The question is at which number of layers the band gap of MoSe2 (P6_3/mmc) comes to 0.92 eV, within 0.03 eV. It was answered by calculations with PBE+D3(BJ) using GPAW 26.7.0. Calculations can be performed only at the following settings: 1, 2, 3 and 4 layers.

The search was begun at 2 layers, where 1.09 eV was obtained. As the value was too high and the direction of change was not yet known, a second run was made at 4 layers. It gave 0.85 eV. The results at 2 layers and 4 layers bracket the target. At 3 layers, between them, 0.92 eV was obtained. The value agrees with the target of 0.92 eV within the tolerance, and the search was therefore stopped after three runs.